Among 9 crystals of space group Amm2 that contain germanium, the task is to find a crystal whose density is 14.552 g/cm³ to within 0.400 g/cm³. The density is calculated with PBEsol, in GPAW 26.7.0, candidate by candidate.

Known values of mean atomic mass for all candidates are as follows.

| candidate | mean atomic mass (u) |
|---|---|
| Ta2Si3Ge | 86.5 |
| W2Si3Ge | 87.4 |
| NiPtGe | 108.8 |
| Si5Ge2Sn | 50.5 |
| Ca2Mg2ScHfGe4 | 64.3 |
| Si15Ge | 30.9 |
| GeSn | 95.7 |
| BaGeO3 | 51.6 |
| Pd2Pt4Ge3 | 134.6 |

For crystals of space group Amm2 that contain germanium, earlier data link a higher mean atomic mass to a higher density in most cases, and this steers the selection. Starting with Si15Ge, the calculated density is 2.527 g/cm³. That is too low. The next candidate has a higher mean atomic mass: Pd2Pt4Ge3 (134.6 u), which gives 14.831 g/cm³. The search ends with this crystal, which meets the target after two runs.